Calculations with PET-MAD-S 1.6 in UPET 0.3.1 are used to identify which of 11 crystals that contain ruthenium has a bulk modulus of 287.30 GPa, to within 5.00 GPa. They are done one candidate at a time. For each candidate, the volume per atom has already been calculated. These values are collected in the following table.

```
candidate          volume per atom (Å³)
Ta4Ru3Os (C2)                     15.91
RuWSi4 (C2/m)                     13.21
Al5RuW2 (P4/mmm)                  14.79
PdRuSiGe (P2_1)                   13.89
RuMoN2 (Pnnm)                      9.86
HfRu (CsCl type)                  16.99
In2Ru (P4/mmm)                    21.30
Ta2NbRu3 (P4/mmm)                 15.89
Ru3SiGe4 (P3m1)                   17.63
NbPtRu2 (P4/mmm)                  14.77
Ru2SiGe (P2_1)                    13.75
```

Since earlier results for crystals that contain ruthenium show that a larger volume per atom mostly comes with a lower bulk modulus, the candidates are chosen with this in mind.

The first candidate is Ru2SiGe, and its bulk modulus comes out as 155.66 GPa. Since the value lies below the target, RuMoN2 follows, with its smaller volume per atom of 9.86 Å³. It yields 290.69 GPa. The result falls within the tolerance, and the search among the crystals stops here after two runs.